We looked for the pressure at which LiZnP (half-Heusler) has a minimum direct gap of 1.98 eV, to within 0.04 eV, using PBEsol in Elk 10.4.9. We did not relax the structures again. They had been relaxed earlier with r2SCAN. Runs were only possible at 0, 3, 6, 9 and 12 GPa.

A first run was made at 0 GPa and gave 1.55 eV. After the first run at the end of the range gave too low a value, the only settings left were on one side of it. We ran 6 GPa next. The result was 1.96 eV. This was within the tolerance, so the search ended after two runs.